Lead-doped crystals screened by change in volume per atom

The task: among 10 lead-doped crystals, find one whose change in volume per atom is 1.081 %, within 0.100 %. We run HSE06 in the unnamed plane-wave code for one crystal at a time. The table below lists the distance to the site's neighbours for every candidate, taken from earlier calculations.

```
candidate  crystal structure                      defect  mean distance to neighbours (Å)
CaF2                fluorite  Pb-doped, cell of 48 atoms                            2.503
V                        bcc  Pb-doped, cell of 54 atoms                            2.785
MoP                  WC type  Pb-doped, cell of 36 atoms                            2.641
AlCo               CsCl type  Pb-doped, cell of 32 atoms                            2.525
Ti2AlN              P6_3/mmc  Pb-doped, cell of 32 atoms                            2.688
Ba5Ga5Sn               P-6m2  Pb-doped, cell of 44 atoms                            3.554
ZnAg2SnS4              I-42m  Pb-doped, cell of 32 atoms                            2.509
SrTiO3                I4/mcm  Pb-doped, cell of 40 atoms                            2.093
Sc6In2O                Fm-3m  Pb-doped, cell of 36 atoms                            3.191
Al2Ru                   Fddd  Pb-doped, cell of 48 atoms                            2.747
```

Earlier results for lead-doped crystals link the two properties the opposite way: a larger distance to the site's neighbours mostly comes with a smaller change in volume per atom. This holds for lead-doped crystals, and we use it to guide the choice.

First up is Pb-doped Al2Ru, with a change in volume per atom of 1.721 %. The result is too high. We move to a larger distance to the site's neighbours and take Pb-doped V (2.785 Å). It gives 1.403 %. We are above the target. So we look for a larger distance to the site's neighbours. Pb-doped Sc6In2O, at 3.191 Å, gives 0.173 %. So far the results point to a window. The wanted crystal should have its distance to the site's neighbours between 2.785 Å and 3.191 Å. That follows from the data and from the rule we searched by. But no untried candidate sits in that window, so the search closes empty. Closest so far: Pb-doped V, with 1.403 %.